For Al6Cu2Rh (C2/m), where does the mean nearest-neighbour distance hit 2.4736 Å, to within 0.0050 Å, as we vary the pressure? We find out with PET-OMat-S in UPET. We're limited here, because the only settings available for a run are 0, 5, 10 and 15 GPa.

We start at 0 GPa, which gives 2.5140 Å. What we have so far is too high. Physics helps here: pressure usually brings the atoms closer together. Following that, the next setting is 10 GPa, and it gives 2.4415 Å.

From the last two runs, a straight line suggests about 5.6 GPa. So 5 GPa is next, being the nearest we have, and it comes out at 2.4731 Å. This lands close enough to 2.4736 Å, so we are done after three runs.